# The strain along [1-100] under uniaxial stress at which ZnSnO3 (R3c) reaches a chosen density

Using PBEsol as run in SIESTA 5.4.2, calculations are performed for ZnSnO3 (R3c) at several values of the strain along [1-100] under uniaxial stress until its density lies within 0.005 g/cm³ of 6.710 g/cm³. Only the settings 0, +1.5, +3 and +4.5 % are available for the runs.

The search begins at 0 %, where the result is 6.745 g/cm³. Stretching a crystal usually lowers its density, as is known from physics. With the current value too high, this fixes the side on which the next setting lies, and +3 % was therefore run. Its result was 6.682 g/cm³. A straight line through the last two results reaches the target at about +1.7 %. The nearest available setting is +1.5 %, which gives 6.713 g/cm³. The result of 6.713 g/cm³ at +1.5 % is within the tolerance, and +1.5 % is taken as the answer. In all, three runs were needed.